# Search across crystals that contain silver for a given mean nearest-neighbour distance

This workflow searches 11 crystals that contain silver for a mean nearest-neighbour distance of 2.541 Å, accepting results within 0.030 Å. Each candidate is calculated in turn with LDA in SIESTA 5.4.2.

The table below gives the known mean atomic mass of every candidate.

| candidate | structure | mean atomic mass (u) |
|---|---|---|
| InAgSn | P3m1 | 114 |
| InAgO2 | R-3m | 64 |
| Ag3Pt | Cu3Au type | 130 |
| Al2CuAgO4 | P-6m2 | 36 |
| HfAg4Se2S2 | P-42_1m | 92 |
| ZnAgF3 | cubic perovskite | 46 |
| AgRh | P3m1 | 105 |
| Ni8Cu2Ag2SnSb3 | I4/mmm | 81 |
| GaAgTeSe | Pm | 96 |
| Ni8Cu2Ag2Sn3Sb | I4/mmm | 81 |
| AlAgS2 | P3m1 | 50 |

In earlier results for crystals that contain silver, crystals whose mean atomic mass is higher mostly have a mean nearest-neighbour distance that is larger as well. This trend steers the search.

1. The calculation for AlAgS2, the first candidate, yields a mean nearest-neighbour distance of 2.386 Å.
2. Since the value is too low, InAgO2 is tried next because of its higher mean atomic mass of 64 u. Its result is 2.078 Å.
3. Against the rule of thumb, InAgO2 takes the value further from the target. Clearly the mean atomic mass is not all that matters, and the search goes on. As the value falls short of the target, a crystal with a higher mean atomic mass is chosen next. This is AgRh, at 105 u, and the result is 2.661 Å.
4. The last two results, joined by a straight line, indicate a mean atomic mass of around 97 u. The closest candidate still available is GaAgTeSe (96 u). Its result is 2.666 Å.
5. The result for GaAgTeSe moved away from the target, contrary to the rule of thumb, so the mean atomic mass does not determine the outcome on its own. The search continues. As the value exceeds the target, a crystal with a lower mean atomic mass is chosen next. This is Ni8Cu2Ag2SnSb3, at 81 u, and the result is 2.549 Å.

This crystal meets the target of 2.541 Å, which concludes the search after five runs.